Task: find the pressure at which CdTe (wurtzite) has a band gap of 1.43 eV, within 0.03 eV. The runs use HSE06@PBE in GPAW. Before these calculations, the structures were relaxed with r2SCAN. We can run the calculation at 0, 1.5, 3, 4.5 and 6 GPa only.

The first run is at 6 GPa. It gives 1.77 eV. The first value was too high, and it came from an end setting. Only one direction is open. The next run uses 4.5 GPa and gives 1.69 eV. Draw a straight line through the last two results. It meets the target near -0.4 GPa. So the next run is at 0 GPa, which gives 1.37 eV. From the last two runs, a straight line puts the target at about 0.8 GPa. The nearest setting is 1.5 GPa. There we get 1.50 eV. No setting meets the target. The settings 0 GPa and 1.5 GPa are neighbours, and 1.43 eV lies between their results. Neither is close enough. The nearest is 0 GPa, which gives 1.37 eV. Linear interpolation puts the target at about 0.7 GPa.